Among 11 crystals that contain carbon, we look for a longitudinal speed of sound of 5.80 km/s, give or take 0.10 km/s. The candidates are calculated one after another using SevenNet-l3i5 in SevenNet 0.13.0.

Below, each candidate is listed with its mean atomic mass, which we already know.

| candidate | structure | mean atomic mass (u) |
|---|---|---|
| HfTiNb2C4 | C2/m | 57.53 |
| HfTaSiC | R3m | 99.88 |
| TiAl2W3C2 | P3m1 | 84.67 |
| TiTa2Nb5C4 | P3m1 | 76.86 |
| Tl2CO | P3m1 | 109.19 |
| TaCrC2 | R-3m | 64.24 |
| Ta2Al3C4 | P6_3/mmc | 54.54 |
| Nb2WCN2 | P-6m2 | 68.28 |
| Al2PbC2 | P-3m1 | 57.04 |
| Zr3CN2 | C2/m | 52.28 |
| Hf4VCN4 | R3m | 83.29 |

For crystals that contain carbon, earlier results suggest a simple guide: a higher mean atomic mass usually comes with a lower longitudinal speed of sound.

First up is HfTiNb2C4. Its longitudinal speed of sound is 7.57 km/s.

With the result above the target, the next choice is TiAl2W3C2, which has a higher mean atomic mass of 84.67 u. Its result is 5.05 km/s.

Linear estimate from the last two results: a mean atomic mass of about 76.59 u. The nearest remaining candidate is TiTa2Nb5C4, with 76.86 u, and it gives 5.83 km/s.

That meets the target of 5.80 km/s, and this crystal is the one we were after.